**Searching crystals that contain cadmium for a target mean nearest-neighbour distance**

To find a crystal with a mean nearest-neighbour distance of 2.3479 Å (tolerance 0.0300 Å) among 13 crystals that contain cadmium, we calculated candidates individually with r2SCAN in VASP. The mean atomic mass of each candidate is already known and listed below.

<table>
<tr><th>candidate</th><th>structure</th><th>mean atomic mass (u)</th></tr>
<tr><td>MgCdSnO3</td><td>Pmm2</td><td>50.57</td></tr>
<tr><td>Cd3HgS4</td><td>Pm-3m</td><td>83.26</td></tr>
<tr><td>Zn9Cd</td><td>Amm2</td><td>70.08</td></tr>
<tr><td>Cd3Hg2Te5</td><td>R3m</td><td>137.64</td></tr>
<tr><td>MgZnCd2S4</td><td>Cm</td><td>55.34</td></tr>
<tr><td>MgCd4S5</td><td>I-4</td><td>63.42</td></tr>
<tr><td>Mg2Zn3CdTe2Se4</td><td>Cm</td><td>77.35</td></tr>
<tr><td>NaCdP</td><td>P6_3mc</td><td>55.46</td></tr>
<tr><td>CdAg2SnSe2S2</td><td>P1</td><td>83.62</td></tr>
<tr><td>Ga2Cd3SnO8</td><td>Cm</td><td>51.67</td></tr>
<tr><td>Zn5Cd3O8</td><td>Pm</td><td>49.51</td></tr>
<tr><td>Mg2Zn3CdO6</td><td>Pmmm</td><td>37.76</td></tr>
<tr><td>In4CdSb4Se</td><td>Cm</td><td>113.77</td></tr>
</table>

For crystals that contain cadmium, earlier results indicate that the mean nearest-neighbour distance is mostly larger where the mean atomic mass is higher. This served as a guide in the search. We began with MgZnCd2S4, whose mean nearest-neighbour distance comes out as 2.4156 Å. Being too high, the value calls for a lower mean atomic mass. For Zn5Cd3O8, with 49.51 u, the result is 2.0014 Å. Next, Ga2Cd3SnO8 was chosen for its higher mean atomic mass of 51.67 u, since the previous value was too low. It yields 2.0342 Å. With the results in hand and the search rule applied, the wanted crystal is expected to have a mean atomic mass between 51.67 u and 55.34 u. Among the candidates not yet tried, none lies in that range, and the search therefore ends here. The closest value was found for MgZnCd2S4, namely 2.4156 Å.